Finding a wanted maximum zone-centre phonon frequency without LO shift among crystals that contain silver

Using PBE in VASP, the maximum zone-centre phonon frequency without LO shift is calculated for candidates from a set of 12 crystals that contain silver, one after another, until one reaches 308.09 cm⁻¹ within 20.00 cm⁻¹.

The table below lists the volume per atom of each candidate, taken from earlier calculations.

| candidate | structure | volume per atom (Å³) |
|---|---|---|
| ZnAg2Ge | Heusler | 17.6 |
| CdAg2Au | P3m1 | 18.7 |
| CuAg3O2 | R-3m | 17.2 |
| Al3NiAg2 | P4/mmm | 15.1 |
| ScAgO2 | P6_3/mmc | 14.2 |
| MgScTlAg | F-43m | 21.1 |
| MnAg2Sn | Heusler | 18.8 |
| InCuAgPd | P3m1 | 17.2 |
| MgAgP | Pnma | 17.7 |
| Rb3K3Ag2O2 | P-4m2 | 34.0 |
| Ag4Br3Cl | Pm-3m | 24.2 |
| InAg3 | Cu3Au type | 19.0 |

Earlier results for crystals that contain silver show that those with a larger volume per atom mostly have a lower maximum zone-centre phonon frequency without LO shift. This guides the choice of candidates.

1. The search begins with CdAg2Au, and the calculation gives 153.37 cm⁻¹.
2. Since the result is below the target, a crystal with a smaller volume per atom is chosen next. This is ScAgO2, whose volume per atom is 14.2 Å³, and its result is 641.15 cm⁻¹.
3. The value exceeds the target. The next choice is ZnAg2Ge, which has a larger volume per atom of 17.6 Å³, and the calculation gives 112.65 cm⁻¹.
4. The value falls short of the target. The next choice is Al3NiAg2, which has a smaller volume per atom of 15.1 Å³, and the calculation gives 319.69 cm⁻¹.

This crystal meets the target of 308.09 cm⁻¹ within the tolerance, and the search ends after four runs.